The search for a specified minimum direct gap among crystals of space group C2/m

Among 11 crystals of space group C2/m, we seek one with a minimum direct gap of 2.567 eV (within 0.200 eV). Candidates are calculated singly, with G0W0@PBEsol in VASP 6.6.1, until one meets this. All structures had first been relaxed with PBE, and the calculations were then done on them. The mean atomic mass of each candidate is known already. The values are these:

<table>
<tr><th>candidate</th><th>mean atomic mass (u)</th></tr>
<tr><td>HfTi3O8</td><td>37.51</td></tr>
<tr><td>SiGe2</td><td>57.78</td></tr>
<tr><td>Al2O3</td><td>20.39</td></tr>
<tr><td>Si3SnO8</td><td>27.58</td></tr>
<tr><td>AlGaCu2O4</td><td>35.97</td></tr>
<tr><td>Y2Sc3AlN6</td><td>35.31</td></tr>
<tr><td>Y2Si2O7</td><td>31.45</td></tr>
<tr><td>Ba2LaNbO6</td><td>60.25</td></tr>
<tr><td>ScAlN2</td><td>24.99</td></tr>
<tr><td>Y2Sc3InN6</td><td>42.63</td></tr>
<tr><td>LaNbPb2O6</td><td>74.22</td></tr>
</table>

The choice is guided by earlier results for crystals of space group C2/m, in which those with a higher mean atomic mass mostly have a smaller minimum direct gap.

Starting with ScAlN2, we obtain a minimum direct gap of 3.451 eV. As the result lies above the target, the next choice is Y2Si2O7, with a higher mean atomic mass of 31.45 u. It gives 6.899 eV. The result for Y2Si2O7 runs against the expected tendency and moves away from the target. Other things besides mean atomic mass must play a part, so the search continues. Since the value exceeds the target, the next candidate should have a higher mean atomic mass. This is LaNbPb2O6, at 74.22 u, which yields 2.506 eV. That matches the target, 2.567 eV, and the search ends here.